# Search over thickness of a film with (110) faces for the mean nearest-neighbour distance of HfSiO4 (I4_1/amd)

Calculations with PBEsol in the unnamed plane-wave code were used to find the thickness of a film with (110) faces at which the mean nearest-neighbour distance of HfSiO4 (I4_1/amd) came to 1.7212 Å, to within 0.0006 Å. Runs were available for 4.7, 7, 9.3 and 11.6 Å, and only for these.

The run at 11.6 Å came first and yielded 1.7155 Å. With the first run at the end of the range and its value too low, only one direction was left to search. The run at 7 Å followed and returned 1.7209 Å. At 7 Å the value was 1.7209 Å, close enough to 1.7212 Å to end the search.